Search over 10 crystals of space group Immm that contain fluorine for a band gap of 3.016 eV, to within 0.200 eV. Calculations: PBEsol in Quantum ESPRESSO 7.5, one crystal at a time. Known mean atomic mass for all candidates:

| candidate | mean atomic mass (u) |
|---|---|
| Mg3ZnF8 | 24.2 |
| NaLi2F3 | 15.6 |
| Ca2MgF6 | 24.3 |
| Na2LiF3 | 18.3 |
| Cs3HF2 | 73.0 |
| ZnCd2F6 | 44.9 |
| Ca2ZnF6 | 28.8 |
| AlFeF5 | 25.4 |
| Sr2CaF6 | 36.6 |
| Ca2BeF6 | 22.6 |

Guide for the search: among crystals of space group Immm that contain fluorine, the mean atomic mass and the band gap have mostly moved in opposite directions in earlier results, a higher mean atomic mass going with a smaller band gap.

1. First candidate: Ca2ZnF6, band gap 5.205 eV.
2. Going to a higher mean atomic mass because the value is too high: ZnCd2F6, mean atomic mass 44.9 u, result 2.946 eV.

This crystal meets the target of 3.016 eV. Search ended after two runs.